We wish to determine the biaxial strain in the (001) plane for which W4Se3S5 (Pm) has a volume per atom of 19.4 Å³, allowing a tolerance of 0.1 Å³. Each trial is a calculation with PET-OMat-S+D3(BJ), carried out in UPET. The search is restricted to the settings at which runs can be performed, namely 0, +1, +2 and +3 %.

At 0 %, the initial run gives 18.5 Å³. As the value found so far is too low and stretching a crystal usually gives it more volume, the search continues with +2 %. The result at this setting is 19.1 Å³.

Drawing a straight line through the two most recent points, we expect the target at roughly +3.0 %. The closest setting we can use is +3 %. It gives 19.4 Å³. The result is within the tolerance, so the target of 19.4 Å³ is met and no further runs are needed.